MACE-MPA-0 calculations in MACE are used to find the share of O replaced by N at which the lattice parameter b of Hf2TiVO8 (Cm) equals 3.940 Å to within 0.001 Å. Runs are available at 0, 4.17, 6.25 and 12.5 % and at no other settings.

A first calculation at 6.25 % returns 3.931 Å. The result is too low, but a single run says nothing about which way to go. A second run at 4.17 % gives 3.930 Å. The direction was wrong. A run at 12.5 %, on the other side, yields 3.941 Å. This is within the tolerance, so the search is complete.

All runs discussed so far are collected in the following table, in the order they were carried out.

| share replaced (%) | b (Å) |
|---|---|
| 6.25 | 3.931 |
| 4.17 | 3.930 |
| 12.5 | 3.941 |